**Finding a crystal with a target maximum gap near the Fermi level among indium-doped crystals**

To find a maximum gap near the Fermi level of 0.33 eV, within 0.07 eV, among 10 indium-doped crystals, I ran r2SCAN calculations in the unnamed code for one candidate after another.

For each candidate, the distance to the site's neighbours from earlier calculations is as follows.

```
candidate     crystal structure                      defect  mean distance to neighbours (Å)
CdPbSeS                     R3m  In-doped, cell of 28 atoms                            2.721
Cu2HgSiTe4                I-42m  In-doped, cell of 40 atoms                            2.781
CrReO4                    P-43m  In-doped, cell of 48 atoms                            2.396
Sc4C3                     I-43d  In-doped, cell of 28 atoms                            2.281
ZnSiP2                    I-42d  In-doped, cell of 32 atoms                            2.495
Zn2Ge2As3P                   C2  In-doped, cell of 32 atoms                            2.574
Zn2CdHgSe2S2                 Pm  In-doped, cell of 32 atoms                            2.592
ScZn3AlO6                   R3m  In-doped, cell of 44 atoms                            2.099
MgZn4O5                     R3m  In-doped, cell of 30 atoms                            2.101
Ge2N2O                   Cmc2_1  In-doped, cell of 40 atoms                            2.067
```

Among indium-doped crystals, a larger distance to the site's neighbours has generally gone together with a smaller maximum gap near the Fermi level in earlier results. The selection here is guided accordingly.

The first candidate is In-doped CdPbSeS, with a calculated maximum gap near the Fermi level of 0.68 eV. Since the result is above the target, I chose a crystal with a larger distance to the site's neighbours, namely In-doped Cu2HgSiTe4 (2.781 Å), which gave 0.31 eV. That matches the target of 0.33 eV, so this crystal is the one looked for.